**The pressure at which Ba2LaCu3O7 (Pmmm) reaches a target mean nearest-neighbour distance**

At which pressure does the mean nearest-neighbour distance of Ba2LaCu3O7 (Pmmm) come to 2.0743 Å, within 0.0020 Å? We determine this with PBEsol in VASP. Only the settings 0, 2.5, 5, 7.5 and 10 GPa are open to calculation.

We start at 0 GPa and obtain 2.0953 Å. The current result is too high. It is known that pressure usually brings the atoms closer together. The search accordingly steps to 2.5 GPa, where the value becomes 2.0843 Å. The last two runs, joined by a straight line, point to about 4.8 GPa. At 5 GPa, the nearest available setting, the result is 2.0740 Å. This is close enough to the target of 2.0743 Å, which ends the search after three runs.

For reference, the table below collects every run from the preceding paragraphs in chronological order.

| pressure (GPa) | mean nearest-neighbour distance (Å) |
|---|---|
| 0 | 2.0953 |
| 2.5 | 2.0843 |
| 5 | 2.0740 |